### Searching among crystals of three elements for a target minimum direct gap

Using revPBE in ABINIT, we calculate the minimum direct gap of 10 crystals of three elements one at a time until one comes to 2.279 eV, within 0.200 eV. We take the structures as relaxed with PBE, a separate method from the one behind the tabulated values. We already have the mean atomic mass for all candidates. These values are listed here.

| candidate | structure | mean atomic mass (u) |
|---|---|---|
| TaSbO5 | I4mm | 55 |
| AlPO4 | I-4 | 20 |
| AgGaS2 | I-42d | 60 |
| MgCO3 | R-3c | 17 |
| GaPO4 | I-4 | 27 |
| KIO4 | I4_1/a | 38 |
| Sr3Ti2O7 | I4/mmm | 39 |
| KLuS2 | R-3m | 70 |
| AlGa2P3 | P3m1 | 43 |
| ZrHfO4 | Pc | 56 |

We choose with a rule drawn from earlier results for crystals of three elements: a higher mean atomic mass mostly means a smaller minimum direct gap.

The first candidate is AgGaS2, with a minimum direct gap of 1.014 eV. Too low. The next candidate, AlGa2P3, has a lower mean atomic mass (43 u) and gives 1.835 eV. The linear estimate from the last two results places the target near a mean atomic mass of 34 u. The closest remaining candidate is KIO4, at 38 u, which yields 2.546 eV. A linear estimate based on the last two results suggests a mean atomic mass of about 40 u. We therefore calculate Sr3Ti2O7, whose mean atomic mass of 39 u is the nearest remaining, and find 2.242 eV. The search is therefore over: this crystal meets the requirement.